The task is to find which of 12 films with (11-20) faces has an ionisation energy of 5.359 eV, within 0.200 eV. The ionisation energy is calculated for one candidate at a time, with WC in SIESTA.

The band gap of every candidate is known from earlier calculations. It is listed below.

```
candidate          crystal structure                   film  band gap (eV)
LuF3(11-20)                    P-3m1                  5.8 Å           6.46
SnPbSeS(11-20)                   R3m                  6.3 Å           0.32
Mg2Zn2SeS3(11-20)               P3m1                  7.9 Å           2.86
Ge4SnTe4S(11-20)                 R3m                  6.3 Å           0.54
LaOF(11-20)                     R-3m                  6.0 Å           3.98
Si7C(11-20)                     P3m1                  7.3 Å           0.41
CsBiHF5(11-20)                     –  8 Å, H at the surface           3.24
Bi(11-20)                       R-3m                  6.9 Å           0.28
CsBiF6(11-20)                      –  8 Å, F at the surface           2.60
K4NaCl5(11-20)                  R-3m                  6.6 Å           4.51
SnPbTeS(11-20)                   R3m                  8.6 Å           0.86
SrCuSb(11-20)               P6_3/mmc                  6.7 Å           0.26
```

Among films with (11-20) faces, a larger band gap mostly goes with a higher ionisation energy. Earlier results show this. The choice of candidate follows from it.

The opening candidate is LuF3(11-20), with a result of 7.757 eV. This lies above the target. The search moves to a smaller band gap. The candidate is LaOF(11-20) (3.98 eV), and it gives 4.359 eV. A linear estimate from the last two results points to a band gap near 4.71 eV. The closest candidate left is K4NaCl5(11-20), with 4.51 eV. Its result is 5.332 eV. This crystal is the one sought. The search ends.